### Solving for strain along [010] under uniaxial stress: the transverse strain of La2Al6AgAu (P4mm)

We look for the strain along [010] under uniaxial stress that brings the transverse strain of La2Al6AgAu (P4mm) to -0.508 % within 0.050 %, using PBEsol in GPAW. The set of possible settings consists of -2, -1, +1 and +2 % and nothing in between.

The search begins at -2 %, which gives 0.528 %. The current result is too high. We use the fact that a crystal that is stretched in one direction usually shrinks across it and choose -1 % as the next setting. This run gives 0.263 %. The linear estimate from the last two runs points to about +1.9 %. We run at +2 %, the closest available setting, and obtain -0.505 %. We accept this result, since it falls within the tolerance around the target -0.508 %. The search ends after three runs.

The table lists every run described above, in the order in which we make them.

| strain (%) | transverse strain (%) |
|---|---|
| -2 | 0.528 |
| -1 | 0.263 |
| 2 | -0.505 |